Finding the biaxial strain in the (001) plane that gives In4P3Cl3 (P-1) its desired volume per atom

Calculations with optB88-vdW, performed in CP2K, are used to locate the biaxial strain in the (001) plane at which In4P3Cl3 (P-1) has a volume per atom of 26.1 Å³, within 0.1 Å³. Within this study, a crystal can be computed at -2, -1, 0, +1 and +2 % only.

Starting at 0 % gives a value of 25.8 Å³. It is well established that stretching a crystal usually gives it more volume. As the current result was too low, the setting +2 % was the sensible next choice, and it returned 26.4 Å³. A straight line through the previous two results meets the target at approximately +1.0 %. Running at the nearest available setting, +1 %, gives 26.1 Å³. The result falls within the tolerance, which concludes the search.